**Pressure required for a given lattice parameter a of Li2LaIn (Heusler)**

The aim is to find the pressure at which Li2LaIn (Heusler) has a lattice parameter a of 7.04 Å, within 0.01 Å. The lattice parameter a is calculated with PBE in SIESTA. Runs are possible only at the following settings: 0, 0.5, 1 and 2 GPa.

The first run, at 1 GPa, gives 7.09 Å. The current value is too high. Since pressure usually shortens the lattice parameters, the next run moves to 2 GPa, which gives 7.04 Å. The value is within the tolerance. The search ends.